Search among crystals that contain calcium for a set formation energy

This entry records a search among 11 crystals that contain calcium for one with a formation energy of -0.9706 eV/atom, within 0.1000 eV/atom. Candidates are calculated one after another with PBEsol, using SIESTA 5.4.2.

Earlier calculations give the following mean nearest-neighbour distance for the candidates:

```
candidate   structure  mean nearest-neighbour distance (Å)
CaCl2          rutile                                2.718
K2Ca2SbAs        P4mm                                3.132
CaGe2            R-3m                                2.705
K5SrCaP3        I-4m2                                3.227
CaHg        CsCl type                                3.175
Ba3CaP2O       P4/mmm                                2.704
KCaHfNbO6       F-43m                                2.159
BaCaMg4As4       P2/m                                2.769
CaMg2          I4/mmm                                3.184
Ca3Ag3BiP2        P-6                                2.793
BaCaHf2O6      P4/mmm                                2.211
```

Among crystals that contain calcium, a larger mean nearest-neighbour distance has mostly gone with a higher formation energy in earlier results. The search uses this to pick the next candidate.

The first calculation, for CaHg, gives a formation energy of -0.6410 eV/atom.

This is too high, so a crystal with a smaller mean nearest-neighbour distance is tried next: K2Ca2SbAs, whose mean nearest-neighbour distance is 3.132 Å. It gives -0.8775 eV/atom.

With this result the crystal sought has been found, and the search ends.